Problem: which of 8 crystals that contain bismuth has a volume per atom of 34.906 Å³, within 0.400 Å³? The volume per atom is calculated with rev-vdW-DF2 in VASP, one candidate at a time.

The candidates, with their known mean atomic mass:

```
candidate    structure  mean atomic mass (u)
Bi2TeS2           R-3m                   122
PdBi2           I4/mmm                   175
ScGe2BiS5         P3m1                    62
GeBi2Te3S          R3m                   129
GeBi2Te2Se2        R3m                   129
PbBi2Te4           R3m                   162
AlFeBi2O6         Pmm2                    60
AlGe2BiS5         P3m1                    60
```

In earlier results for crystals that contain bismuth, the mean atomic mass and the volume per atom mostly rise together: a higher mean atomic mass, a larger volume per atom. This trend guides the search among the candidates. GeBi2Te2Se2 is calculated first and gives 29.908 Å³. Since the value is below the target, we move to a higher mean atomic mass and take PbBi2Te4, whose mean atomic mass is 162 u. The result is 34.895 Å³. The result is within the tolerance, so this is the crystal that was looked for.